Calculations with PBE+D3(BJ) in VASP are made for one candidate at a time to find which of 9 crystals that contain oxygen has a density of 6.53 g/cm³ to within 0.20 g/cm³. The table below gives the mean atomic mass of every candidate, known in advance.

```
candidate	mean atomic mass (u)
PtO2 (CdI2 type)	76
CdH2O2 (P-3m1)	29
Ca3TaAsO7 (I4mm)	41
CoNiO4 (R-3m)	30
TaWO4 (P-6m2)	71
NbI2O (C2)	91
KHg3O2 (Pmma)	112
BiClO (P4/nmm)	87
LiTlSO (P4/nmm)	65
```

Earlier results for crystals that contain oxygen show that those with a higher mean atomic mass mostly have a higher density. This guides the choice of candidates.

1. The first candidate is BiClO. Its density comes out as 7.73 g/cm³.
2. Since the result is above target, LiTlSO is chosen for its lower mean atomic mass of 65 u. It gives 6.80 g/cm³.
3. This is too high, so a crystal with a lower mean atomic mass is next: Ca3TaAsO7, with 41 u. It gives 4.94 g/cm³.

Search stopped. Judging by the results and the rule that guided the search, the mean atomic mass of the wanted crystal should lie between 41 u and 65 u. None of the candidates left untried has a mean atomic mass in that range. The closest result came from LiTlSO, at 6.80 g/cm³. In total, three runs were made.